You vary the strain along [001] under uniaxial stress for Si2GeO6 (C222) until its transverse strain comes to 0.37 % within 0.09 %. The calculations run in GPAW with PBE. Only the settings -2, -1, +1 and +2 % are available for runs.

Run one uses -2 % and returns 0.87 %. The current value is too high. From physics we know that a crystal that is stretched in one direction usually shrinks across it, so -1 % is the sensible next choice. It yields 0.43 %. That meets the target within the tolerance. The search ends here, after two runs.